The question is what biaxial strain in the (001) plane brings the mean nearest-neighbour distance of CsHgF3 (cubic perovskite) to 2.4869 Å, give or take 0.0010 Å. It is settled by PBEsol calculations in VASP 6.6.1. Calculations are limited to -1.2, 0, +1.2 and +2.4 %.

At 0 %, the first calculation gives 2.4792 Å.

So far the result is too low. It is known that stretching a crystal usually moves its atoms apart. The search therefore moves to +2.4 %, which gives 2.4871 Å.

The result is within the tolerance. The search is complete after two runs.